### The strain along [0001] under uniaxial stress required for a target volume per atom in Co3Cu2 (P-3m1)

The aim was to find the strain along [0001] under uniaxial stress for which the volume per atom of Co3Cu2 (P-3m1) equals 11.507 Å³ within 0.010 Å³. All runs used MEAM in LAMMPS. Calculations are available only at the following settings: 0, +1.2, +2.4 and +3.6 %.

We began at 0 %, which yields 11.366 Å³.

It is known that stretching a crystal usually gives it more volume. As the value so far was too low, the search moved to +2.4 %, where the result was 11.504 Å³.

The result is within the tolerance, so no further runs were required.